### Finding the biaxial strain in the (001) plane that gives SrCa6Cd (P4/mmm) a wanted in-plane stress

At which biaxial strain in the (001) plane does the in-plane stress of SrCa6Cd (P4/mmm) reach -0.27 GPa, within 0.02 GPa? We answer this with PBEsol calculations in GPAW. Only the settings -1.6, -0.8, +0.8 and +1.6 % are available for runs.

At +0.8 %, the first result is 0.12 GPa. The value is too high. Since more stretching needs more tensile stress, the next setting to try is -0.8 %, which gives -0.13 GPa. From the last two runs, a linear estimate puts the target at about -1.70 %. At -1.6 %, the nearest available setting, the result is -0.26 GPa. That is close enough to the target of -0.27 GPa, and we are done after three runs.